### Locating the biaxial strain in the (001) plane at which SrFeO2 (P4/mmm) reaches a set Fermi velocity

Using FLEUR with WC, we vary the biaxial strain in the (001) plane for SrFeO2 (P4/mmm) until its Fermi velocity comes to 3.509 ×10⁵ m/s, within 0.020 ×10⁵ m/s. Before these calculations, all structures were relaxed with a different method, PBEsol. The setting can take the values 0, +0.8, +1.6 and +2.4 %, and runs at intermediate settings are not possible.

We start at 0 % and obtain 3.571 ×10⁵ m/s.

Run one was made at the edge of the available settings. Its value was too high, which leaves settings on one side only. Setting +0.8 % comes next and gives 3.458 ×10⁵ m/s.

Neither 0 % nor +0.8 % meets the tolerance, although the target of 3.509 ×10⁵ m/s lies between their results and the two settings are neighbours. The closest result is 3.458 ×10⁵ m/s, from +0.8 %. Drawing a straight line between both results gives about +0.44 % for the target.